Which of 14 films with (10-10) faces has a maximum atomic spin moment of 3.423 μB, within 0.100 μB? The maximum atomic spin moment is calculated with PBEsol in GPAW, one candidate at a time.

Earlier calculations give the mean nearest-neighbour distance of each candidate, listed in the table below.

```
candidate	crystal structure	film	mean nearest-neighbour distance (Å)
MnZnSe2(10-10)	P-3m1	6.5 Å	2.60
V3P2Se(10-10)	–	8 Å, Se at the surface	2.34
TaV3C2(10-10)	–	10 Å, Ta at the surface	2.01
Mn3CrTe4(10-10)	P-3m1	7.1 Å	2.72
AlCo(10-10)	R-3m	3.9 Å	2.35
MnNiTe2(10-10)	P-3m1	6.9 Å	2.59
CrPtSb2(10-10)	P-3m1	14.3 Å	2.70
MnSb(10-10)	–	10 Å, Sb at the surface	2.66
Nb4V2C3(10-10)	–	8 Å, V at the surface	2.10
FeSe(10-10)	NiAs type	12.9 Å	2.45
V3AsP2(10-10)	–	8 Å, As at the surface	2.34
MnBi(10-10)	NiAs type	7.3 Å	2.74
Fe2Si(10-10)	P-3m1	13.5 Å	2.35
NbFe2(10-10)	P6_3/mmc	8.1 Å	2.44
```

We can be guided by a trend seen before in films with (10-10) faces: those with a larger mean nearest-neighbour distance mostly have a larger maximum atomic spin moment.

1. The first candidate is TaV3C2(10-10), and its maximum atomic spin moment comes out as 0.054 μB.
2. The result is below the target. The next candidate should have a larger mean nearest-neighbour distance, so we take MnNiTe2(10-10) (2.59 Å) and obtain 3.419 μB.

The answer is MnNiTe2(10-10), at 3.419 μB, found after two runs.